This search covers 11 crystals that contain selenium. The goal is an effective electron mass of 0.57 mₑ within 0.02 mₑ, and we calculate candidates one at a time using GLLB-SC in GPAW 26.7.0. Before these calculations, all structures were relaxed with PBE.

For each candidate, the band gap from earlier calculations is as follows.

| candidate | structure | band gap (eV) |
|---|---|---|
| Zn5CdSe3S3 | P3m1 | 2.1 |
| MgHg2SeS2 | P3m1 | 0.8 |
| Zn3Pb3TeSe3S2 | P31m | 1.9 |
| Cd4SeS3 | P3m1 | 1.7 |
| Y4MgZnSe8 | F-43m | 1.8 |
| Zn2CdSe2S | Cm | 1.9 |
| Y2ZnSe4 | I-42m | 2.9 |
| Zn3CdSe4 | Pmm2 | 1.8 |
| Si2Se3S | C2 | 4.3 |
| ZnPb2Se2S | Cm | 2.1 |
| ZnCdPb6Se8 | P2/m | 1.1 |

To pick the next candidate, it helps that in earlier results for crystals that contain selenium, those with a larger band gap mostly had a larger effective electron mass. Our first calculation is for Zn2CdSe2S and gives 0.13 mₑ. That is too low, so a crystal with a larger band gap is next: Si2Se3S, whose band gap is 4.3 eV. It gives 0.58 mₑ. This is the crystal we were looking for, so the search stops here.